**Target density for Sc2GeTe2Se2 (I-4m2): scan of pressure**

Sought: the pressure at which Sc2GeTe2Se2 (I-4m2) has a density of 5.379 g/cm³, within 0.020 g/cm³. Calculations with PBEsol in GPAW. The available settings are limited to 0, 1, 2, 3 and 4 GPa.

The first run, at 1 GPa, gives 5.454 g/cm³. It is known that pressure raises the density. With the value too high, this favours 0 GPa, which gives 5.365 g/cm³. That matches 5.379 g/cm³ within tolerance, and the search stops here, after two runs.